The biaxial strain in the (010) plane at which AgHgPd2 (C2/m) reaches a target volume per atom

At which biaxial strain in the (010) plane does the volume per atom of AgHgPd2 (C2/m) come to 17.10 Å³, within 0.02 Å³? We determine this with r2SCAN in the unnamed code. Calculations are possible at -2, -1, 0, +1 and +2 % and at no intermediate or further settings.

A first calculation at -2 % gives 16.66 Å³. The current result is too low. It is known that stretching a crystal usually gives it more volume. The search accordingly steps to -1 %, where the value becomes 16.70 Å³. This moves toward the target without reaching it, so the next run lies further on, at 0 %. It gives 16.80 Å³. A straight line through the last two runs reaches the target at about +3.0 %. The nearest available setting is +2 %, and it gives 17.10 Å³. This lies within the tolerance of the target, so the search ends.